Our question: at what biaxial strain in the (11-20) plane does the volume per atom of MnNiP (P-62m) reach 10.843 Å³, within 0.020 Å³? We answer it with PBEsol calculations in VASP 6.6.1. Our choice is limited to -1.6, -0.8, 0, +0.8 and +1.6 %. Any other setting is outside what we can compute.

We start at 0 %. The result is 10.948 Å³.

So far the value is too high. Since stretching a crystal usually gives it more volume, the search moves to −0.8 %. That run gives 10.856 Å³. This is within the tolerance, and the search ends. In total we made two runs.